**Finding the right biaxial strain in the (001) plane for the band gap of K2Te (antifluorite)**

The aim was a band gap of 1.936 eV for K2Te (antifluorite), within 0.005 eV, by adjusting the biaxial strain in the (001) plane. All runs were LDA calculations in FLEUR. The structures had already been relaxed with PBEsol before any of these calculations. We can run at -2, -1, 0, +1 and +2 %, but not at anything in between or beyond those.

Starting at 0 %, I obtained 2.022 eV.

Too high, then, though from one point there's no telling which way to go. I therefore did a second run at -2 %, which came out at 2.031 eV.

That step went the wrong way, so the next run was at +1 %, on the other side. It gave 1.980 eV.

Still short of the target, though heading the right way, so I pushed on to +2 % and got 1.936 eV.

That falls within the tolerance, so no further runs were needed.